## Finding the pressure that gives VCu3O4 (I-42m) a chosen mean nearest-neighbour distance

At which pressure does the mean nearest-neighbour distance of VCu3O4 (I-42m) reach 1.874 Å, within 0.001 Å? Calculations with PBE in VASP 6.6.1 answer this. Calculations are available only at 0, 2, 4 and 6 GPa.

A first run at 0 GPa yields 1.881 Å.

So far the result is too high, and pressure usually brings the atoms closer together. The search therefore continues with 2 GPa, giving 1.874 Å. This is within the tolerance, so the search ends after two runs.